The goal is a volume per atom of 12.389 Å³ for SnO2 (rutile), give or take 0.040 Å³. The question is what biaxial strain in the (110) plane gets there. We use r2SCAN calculations in VASP 6.6.1 to find out. Runs were possible at a fixed set of settings only. These were 0, +1.2, +2.4 and +3.6 %.

The first run is at 0 %. It gives 12.145 Å³. It is known that stretching a crystal usually gives it more volume. With the value too low, the search turns to +2.4 %. The result there is 12.622 Å³. Draw a straight line through the last two points. It reaches the target near +1.2 %. At +1.2 %, the nearest option, the result is 12.381 Å³. The target is reached, and the search ends after three runs.

The following table gathers the runs described above, in the order they were done.

\begin{tabular}{lr}
\hline
strain (\%) & volume per atom (Å³) \\
\hline
0 & 12.145 \\
2.4 & 12.622 \\
1.2 & 12.381 \\
\hline
\end{tabular}